## Lattice parameter a of BAs (zinc blende) as a function of pressure

Question: at which pressure does the lattice parameter a of BAs (zinc blende) reach 4.75 Å, within 0.01 Å? Calculations with r2SCAN in GPAW answer it. The set of possible settings is fixed. It consists of 0, 3, 6 and 12 GPa.

Start at 0 GPa. Result: 4.79 Å.

Because pressure usually shortens the lattice parameters and the current value is too high, the next setting to try is 3 GPa. This yields 4.75 Å. The target was 4.75 Å. This result is within the tolerance, so the search ends.